At which strain along [001] under uniaxial stress does the volume per atom of Zr2HfTiSi4 (Pm) come to 17.121 Å³, within 0.020 Å³? Calculations with PBE, run in VASP 6.6.1, are used to answer this. Runs are restricted to the settings -2, -1, 0, +1 and +2 %.

A first run at -2 % gives 16.758 Å³. So far the result is too low. It is known that stretching a crystal usually gives it more volume. The next setting was therefore 0 %, which gave 16.940 Å³. A straight line through the last two runs reaches the target at about +2.0 %. The nearest available setting, +2 %, gives 17.133 Å³. With this, the target of 17.121 Å³ is matched within the tolerance. The search ends here.